The question is at which biaxial strain in its plane the mean nearest-neighbour distance of TaMoS4 (single layer) reaches 2.46 Å, within 0.01 Å. Calculations with PBEsol in SIESTA answer it. The calculations cover only the settings 0, +1.5, +3 and +4.5 %.

The first run, at 0 %, gives 2.42 Å. The next run uses +1.5 % and gives 2.43 Å. This choice follows from the last result, which was too low, and from the fact that stretching a crystal usually moves its atoms apart. The value moved toward the target but did not reach it. So the next run is at +4.5 %, further along. It gives 2.46 Å. The result is close enough to the target. The search took three runs.